This brief records a search for the strain along [11-20] under uniaxial stress that brings the transverse strain of WMoSe2S2 (P3m1) to 0.42 %, to within 0.04 %, using PET-OMat-S+D3(BJ) as implemented in UPET. Results can be obtained at -2, -1, +1 and +2 %. Intermediate or additional settings are not available.

The search begins at -1 %, which gives 0.22 %.

At this stage the result is too low. It is known that a crystal that is stretched in one direction usually shrinks across it. The search therefore moves to -2 %, where the value is 0.41 %.

With this result inside the tolerance, the search stops.